### Screening of crystals that contain tin by density

Which of 14 crystals that contain tin has a density of 5.14 g/cm³, within 0.10 g/cm³? The density is calculated with PET-OMAD-S in UPET 0.3.1, one candidate at a time.

For all candidates, the mean atomic mass is known in advance:

```json
[
  {"candidate": "Mg6SiSn2 (Immm)", "mean atomic mass (u)": 46},
  {"candidate": "SiSnS3 (R3c)", "mean atomic mass (u)": 49},
  {"candidate": "WSnSe5 (I4mm)", "mean atomic mass (u)": 100},
  {"candidate": "PbSnS2 (Pmm2)", "mean atomic mass (u)": 98},
  {"candidate": "Sn2TeS (P4/mmm)", "mean atomic mass (u)": 99},
  {"candidate": "Ge2SnPb (P3m1)", "mean atomic mass (u)": 118},
  {"candidate": "NbSi2SnC2 (P3m1)", "mean atomic mass (u)": 49},
  {"candidate": "TiSnO4 (I4_1md)", "mean atomic mass (u)": 38},
  {"candidate": "Ge2SnTe3 (Cm)", "mean atomic mass (u)": 108},
  {"candidate": "Na2MgSn (P6_3/mmc)", "mean atomic mass (u)": 47},
  {"candidate": "Sr2SnO4 (I4/mmm)", "mean atomic mass (u)": 51},
  {"candidate": "GeSn3 (R3m)", "mean atomic mass (u)": 107},
  {"candidate": "SiGe3Sn2 (P3m1)", "mean atomic mass (u)": 81},
  {"candidate": "Si3Ge5SnPb (Cm)", "mean atomic mass (u)": 77}
]
```

The choice is guided by earlier results for crystals that contain tin, in which a higher mean atomic mass mostly coincides with a higher density. The search begins with SiSnS3. Its density is 3.13 g/cm³. The result falls short of the target. The next candidate therefore has a higher mean atomic mass: Sn2TeS (99 u), which gives 5.94 g/cm³. Joining the last two results by a straight line gives about 85 u as the mean atomic mass for the target. SiGe3Sn2, with 81 u, is nearest among those left and gives 5.14 g/cm³. This crystal meets the target of 5.14 g/cm³ within the tolerance, and the search stops.